The pressure at which the lattice parameter c of CrReS6 (P4/m) reaches 4.40 Å, within 0.01 Å, is determined from PBE calculations performed with CP2K. Runs could be performed at 0, 5, 10 and 20 GPa only.

The first run, at 0 GPa, gives 4.51 Å.

The current value was too high. Given that pressure usually shortens the lattice parameters, a run at 10 GPa was carried out, and 4.40 Å was found.

With this value, the target of 4.40 Å is reached within the tolerance after two runs, and the search was stopped.